Using r2SCAN in the unnamed plane-wave code, I calculate the band gap of 11 crystals that contain cadmium one at a time until one gives 0.570 eV within 0.060 eV. All structures come from an earlier relaxation with PBE. Below, the candidates are listed with their known mean atomic mass.

```
candidate,mean atomic mass (u)
MgZn3Cd2O6 (C2),45.10
BaCdSeO (Pm),86.18
Mg3CdGe4O8 (Pm),37.74
CdRuSbP (R3m),91.55
V3Cd8Pd (P4/mmm),96.54
CdHg4TeSe4 (Imm2),135.83
ZnCdSe2 (R3m),83.93
Mg2CdHgSe4 (Pmm2),84.69
ScCd2SbO6 (Fm-3m),48.75
Zn3CdSe2S2 (P3m1),66.33
MgCd2SnO4 (P3m1),53.98
```

My choice was guided by earlier results for crystals that contain cadmium. In these, a higher mean atomic mass mostly comes with a smaller band gap. Zn3CdSe2S2 comes first, and its band gap is 1.217 eV. The result is too high. I move to a higher mean atomic mass and try V3Cd8Pd (96.54 u), which gives 0.000 eV. The last two results, joined by a straight line, suggest a mean atomic mass of about 82.39 u. I take ZnCdSe2 (83.93 u) as the nearest candidate left and get 1.114 eV. A linear estimate from the last two results points to a mean atomic mass near 90.09 u. The closest remaining candidate is CdRuSbP, at 91.55 u, which gives 0.000 eV. A straight line through the last two results puts the target at a mean atomic mass of about 87.65 u. Of the remaining candidates, BaCdSeO comes nearest (86.18 u), and it gives 0.724 eV. The search ends here with no match. Judging by what I have computed and by the rule I followed, the mean atomic mass should lie between 86.18 u and 91.55 u. Among the candidates I have not yet tried, none lies there. Of all the crystals I did compute, BaCdSeO came closest, with 0.724 eV.